Picking out one of the crystals of space group P4/mmm by its elastic constant C33

Here 11 crystals of space group P4/mmm are screened for an elastic constant C33 of 93.48 GPa, with a tolerance of 9.00 GPa, by calculating one candidate after the other with PBE in VASP.

From earlier calculations, the volume per atom of each candidate is already known:

| candidate | volume per atom (Å³) |
|---|---|
| Fe2NiRu | 12.33 |
| AgPt | 16.54 |
| Mg2ZrHfO6 | 13.66 |
| HfTiPb2O6 | 13.46 |
| KHf2BiO6 | 14.02 |
| SnPbTeS | 30.67 |
| TaMoC2 | 10.84 |
| Li2PbPN | 15.59 |
| ZnPt | 14.62 |
| CaSnSO2 | 17.05 |
| Cd2TeS | 25.05 |

Earlier results for crystals of space group P4/mmm show that those with a larger volume per atom mostly have a lower elastic constant C33, which helps guide the choice of the next candidate.

1. AgPt was calculated first and gives an elastic constant C33 of 189.98 GPa.
2. That is too high, so the next candidate should have a volume per atom that is larger: CaSnSO2, with 17.05 Å³. It gives 135.63 GPa.
3. The result is too high, so a crystal whose volume per atom is larger comes next. That is Cd2TeS (25.05 Å³), which gives 99.33 GPa.

Since this meets the target value 93.48 GPa, the search is finished.